### Searching among films with (11-20) faces for a chosen electron affinity

Which of 8 films with (11-20) faces has an electron affinity of 3.86 eV, to within 0.03 eV? To find out, the electron affinity is calculated for one candidate at a time with PBE+D3(BJ) in CP2K. The crystal structures had already been relaxed with PBE before these calculations were made.

The band gap of every candidate is known from earlier calculations and is listed here.

```
candidate,crystal structure,film,band gap (eV)
ZnCdO2(11-20),R3m,5.1 Å,1.1
Al4GaP5(11-20),R3m,3.9 Å,2.2
Al2Ga2C3(11-20),R-3m,6.7 Å,1.2
ZnCdSe2(11-20),P3m1,6.3 Å,1.9
LiAlS2(11-20),R3m,7.6 Å,2.6
GaInSb2(11-20),R3m,4.5 Å,1.0
GaIn4Sb5(11-20),R3m,9.3 Å,0.7
GaInSbAs(11-20),R3m,6.6 Å,0.2
```

Looking at earlier results for films with (11-20) faces, a larger band gap generally comes with a smaller electron affinity. This trend, limited to films with (11-20) faces, shapes the search.

Beginning with GaInSbAs(11-20), we obtain an electron affinity of 4.48 eV. Since the value is above the target, a crystal with a larger band gap comes next. Al2Ga2C3(11-20), whose band gap is 1.2 eV, yields 3.59 eV. A straight line through the last two points suggests a band gap near 0.9 eV. Of those left, GaInSb2(11-20) (1.0 eV) comes closest, and yields 3.86 eV. With that result, the search has found its crystal, after three runs.